**Among crystals that contain germanium: which crystal has the mean nearest-neighbour distance we need**

We look for a mean nearest-neighbour distance of 2.60 Å, within 0.04 Å, among 14 crystals that contain germanium. The mean nearest-neighbour distance is calculated with rev-vdW-DF2 in VASP, one candidate at a time. For each candidate we already know the mean atomic mass. The table lists it.

\begin{tabular}{lr}
\hline
candidate & mean atomic mass (u) \\
\hline
Ge3SnSe4 (Pm) & 81.6 \\
Si3GePb2C4 (R3m) & 61.9 \\
GeSnBi4Se8 (C2/m) & 118.5 \\
GeICl (Pnma) & 78.3 \\
Ge5Sn3Se8 (Cm) & 84.4 \\
Sc2GeSnTe5 (R3m) & 102.1 \\
TaNiGe2 (I4/mmm) & 96.2 \\
MnGa2GeTe5 (P3m1) & 100.6 \\
Ge2SeS (R-3m) & 64.1 \\
Sc2MnGeTe5 (P3m1) & 95.1 \\
CuGeO2 (Cmc2\_1) & 42.0 \\
ZrGeO4 (P-4m2) & 38.0 \\
Lu2Ge2Te5 (P-3m1) & 125.9 \\
Nb3Co3Si2GeSn (Pm) & 70.3 \\
\hline
\end{tabular}

Among crystals that contain germanium, a higher mean atomic mass mostly goes with a larger mean nearest-neighbour distance, according to earlier results. That helps us pick the next candidate. We start with Nb3Co3Si2GeSn. The result is 2.39 Å. That is too low. So next we pick a crystal with a higher mean atomic mass: Ge5Sn3Se8, at 84.4 u. It gives 2.62 Å. The search is over after two runs: this crystal is the one we were looking for.